Using PBE in VASP 6.6.1, the lattice parameter a of ZnSO4 (F-43m) is calculated at several values of the pressure until it comes to 7.69 Å, within 0.01 Å. Only the following settings can be run: 0, 1.5, 3, 4.5 and 6 GPa.

A first calculation at 0 GPa gives 7.86 Å.

So far the result is too high. From physics we know that pressure usually shortens the lattice parameters. Following that, the next run is at 3 GPa, which gives 7.76 Å.

The linear estimate from the last two runs is about 5.1 GPa. The nearest setting that can be used is 4.5 GPa. It gives 7.72 Å.

A straight line through the last two runs reaches the target at about 5.6 GPa. The nearest available setting is 6 GPa, which gives 7.68 Å.

With this, the target 7.69 Å is met within the tolerance. The search is complete.